Which of 11 films with (110) faces has an electron affinity of 3.711 eV, within 0.100 eV? The electron affinity is calculated with rSCAN in GPAW 26.7.0, one candidate at a time. Structures were relaxed beforehand with PBEsol. Band gap for each candidate, from earlier calculations:

```
candidate     crystal structure              film  band gap (eV)
LiCl(110)             rock salt             9.0 Å            5.7
AlP(110)            zinc blende             7.7 Å            1.7
ZnSnAs2(110)              I-42d             6.2 Å            0.1
SiGe(110)           zinc blende  13.7 Å, H-capped            1.1
Na2Te(110)         antifluorite            10.2 Å            2.6
GaP(110)            zinc blende             7.7 Å            1.5
GaCuSe2(110)              I-42d             4.0 Å            2.1
GeS2(110)                 I-42d             9.8 Å            2.3
Ge(110)                    Ia-3   4.9 Å, H-capped            1.7
CdTe(110)           zinc blende            11.4 Å            1.7
LiH(110)              rock salt             9.8 Å            3.4
```

For films with (110) faces, a larger band gap has mostly gone with a smaller electron affinity in earlier results. This guides the choice here.

Started with GaP(110). Its electron affinity comes out at 4.224 eV. Going to a larger band gap because the value is too high: GaCuSe2(110), band gap 2.1 eV, result 3.684 eV. This crystal meets the target of 3.711 eV. Search ended after two runs.